At what pressure does the band gap of YScGaN3 (Imm2) reach 0.793 eV, to within 0.005 eV? In this example we answer that question with PBEsol calculations in VASP. Each calculation has to use one of the settings listed here: 0, 5, 10 and 15 GPa.

Starting at 0 GPa, we obtain 0.861 eV.

Our first run sat at one end of the range of settings, and the value it gave was too high. The only way forward is towards the other end, so we try 5 GPa next and obtain 0.828 eV.

If we draw a straight line through the last two results, it meets the target at roughly 10.3 GPa. We therefore run at 10 GPa, the closest available setting, and get 0.795 eV.

This is within the tolerance, so the search ends here.